Which of the crystals that contain gallium has the elastic constant C13 we want

I used PBE in the unnamed code to find which of 10 crystals that contain gallium reaches an elastic constant C13 of 49 GPa. The tolerance was 3 GPa, and each run covered one candidate.

Earlier calculations give the mean nearest-neighbour distance of each candidate. Here they are:

```
candidate   structure  mean nearest-neighbour distance (Å)
Y2AlGaN4         P3m1                                 2.02
GaInO3            R3m                                 2.01
Ga2PN            P3m1                                 2.09
AlGaIn5N7         R3m                                 2.07
AlGa2As2N        P3m1                                 2.22
GaInBAs3         P3m1                                 2.32
GaInAsP           R3m                                 2.46
Al4GaAs4P         R3m                                 2.45
LuAl2GaO6          R3                                 1.94
Ga7Sb3AsP3         R3                                 2.46
```

I went by a trend seen in earlier results for crystals that contain gallium. Those with a larger mean nearest-neighbour distance mostly have a lower elastic constant C13.

I started with Al4GaAs4P, which gives 33 GPa.

This falls short. GaInBAs3 has a smaller mean nearest-neighbour distance, 2.32 Å, so I tried it next. It gives 34 GPa.

The value is too low. Next came AlGa2As2N, with a smaller mean nearest-neighbour distance of 2.22 Å. That gives 43 GPa.

The last two results, on a straight line, reach the target at a mean nearest-neighbour distance near 2.15 Å. Among the candidates left, Ga2PN is nearest with 2.09 Å. It comes out at 51 GPa.

That settles it, after four runs in total.